The task in this exercise is to find the biaxial strain in the (001) plane that brings the minimum direct gap of WO3 (ReO3 type) to 1.583 eV, to within 0.007 eV, using PBEsol as implemented in Quantum ESPRESSO. Calculations are available only at the following settings: 0, +0.8, +1.6 and +2.4 %.

A first calculation at 0 % returns 1.617 eV.

Here the first result is too high, and it came from an extreme setting. That leaves settings on one side only. Taking +0.8 % next, we obtain 1.581 eV.

We have reached the target of 1.583 eV within the tolerance, so we stop.